Calculations with PBEsol in VASP are made for one candidate after another, to find which of 10 crystals that contain sulfur has a longitudinal speed of sound of 4.4 km/s within 0.1 km/s.

For each candidate, previous calculations provide the volume per atom, as shown below.

```json
[
  {"candidate": "Cd4Te2SeS", "structure": "Cm", "volume per atom (Å³)": 30.2},
  {"candidate": "CdHg3S4", "structure": "P-43m", "volume per atom (Å³)": 25.4},
  {"candidate": "AlPS4", "structure": "I-4", "volume per atom (Å³)": 21.9},
  {"candidate": "MgCd3Se2S2", "structure": "Cmm2", "volume per atom (Å³)": 25.9},
  {"candidate": "Na2In2Se3S", "structure": "Cm", "volume per atom (Å³)": 23.0},
  {"candidate": "Zn4S3O", "structure": "P-43m", "volume per atom (Å³)": 17.2},
  {"candidate": "Ga2CuPS2", "structure": "I-4m2", "volume per atom (Å³)": 18.9},
  {"candidate": "LiAgS", "structure": "half-Heusler", "volume per atom (Å³)": 17.1},
  {"candidate": "AlGaTeS2", "structure": "P4_3", "volume per atom (Å³)": 25.0},
  {"candidate": "BaTeS2", "structure": "P-42_1m", "volume per atom (Å³)": 25.5}
]
```

Previous calculations on crystals that contain sulfur show a tendency for the longitudinal speed of sound to be lower when the volume per atom is larger, and this informs the selection.

1. For the first candidate, AlGaTeS2, the longitudinal speed of sound is found to be 3.8 km/s.
2. This is too low, so a crystal with a smaller volume per atom is taken next: AlPS4, whose volume per atom is 21.9 Å³. It gives 4.4 km/s.

This crystal is the one sought, and the search ends here.